Among 9 crystals of three elements, one is sought whose maximum zone-centre phonon frequency without LO shift lies within 9 cm⁻¹ of 624 cm⁻¹. Candidates are calculated one after the other, using PET-OMAD-S+D3(BJ) in UPET.

Earlier calculations provide these values of the bulk modulus:

```
candidate        bulk modulus (GPa)
Zn4Te3Se (Pmm2)               57.29
As2Te2S (R3m)                 58.64
In5As2P3 (Imm2)               64.91
Cd6SeS5 (P-4m2)               63.43
Sc5In3N8 (P3m1)              160.74
BaNa2S2 (P-3m1)               39.82
Al4GaP5 (Cm)                  86.98
CaMg2Cl6 (C2/m)               24.38
GaIn2Sb3 (Imm2)               46.96
```

Within crystals of three elements, the maximum zone-centre phonon frequency without LO shift is mostly higher where the bulk modulus is higher. Earlier results show this trend. It guides which candidate comes next.

1. The search starts with Zn4Te3Se. The result is 220 cm⁻¹.
2. This is too low. A crystal with a higher bulk modulus is next: Sc5In3N8, with 160.74 GPa. It gives 622 cm⁻¹.

That is close enough to 624 cm⁻¹. This crystal is the one looked for.